We ask which of 12 crystals of two elements has a minimum direct gap of 2.57 eV, within 0.20 eV. The minimum direct gap is calculated with G0W0@PBE in VASP, one candidate at a time. All calculations start from crystal structures that were first relaxed with LDA. For every candidate, the mean atomic mass is known in advance and is given in the following table.

```
candidate,mean atomic mass (u)
CdTe (wurtzite),120
SiS2 (I-42d),31
SiO2 (P3_121),20
AlN (wurtzite),20
BaSe (rock salt),108
Si3Sn (P-4m2),51
PbS (rock salt),120
ZrO2 (I4_1/amd),41
SnO2 (I4_1/amd),50
SiC (wurtzite),20
SnS2 (I-42d),61
SrO (P6_3/mmc),52
```

Earlier results give a useful pointer here: among crystals of two elements, those with a higher mean atomic mass tend, in most cases, to have a smaller minimum direct gap.

1. A first calculation on SiS2 yields 4.08 eV.
2. Being above the target, this result leads us to SrO, which has a higher mean atomic mass of 52 u. The calculation returns 4.15 eV.
3. The result for SrO moved away from the target, against the rule of thumb, so the mean atomic mass is evidently not all that matters. The search continues. As the value is too high, the next candidate should have a higher mean atomic mass. For SnS2, with 61 u, the calculation gives 2.66 eV.

Since this result falls within the tolerance, this is the crystal that was sought, found after three runs.